The question here is at which share of Sn replaced by Ti the formation energy of SnO2 (Pa-3) reaches -2.91 eV/atom, within 0.06 eV/atom. We answer it with PBEsol calculations in VASP. For this question the available settings are 0, 25, 50, 75 and 100 %. Intermediate values cannot be run.

The search begins at 50 %, with a result of -2.32 eV/atom. This is too high, and one run does not tell us which way to go, so a second run is made at 25 %. It gives -2.00 eV/atom. From the last two runs, a linear estimate gives about 96 %. At 100 %, the nearest available setting, the result is -2.95 eV/atom. Since this is within the tolerance, we stop here.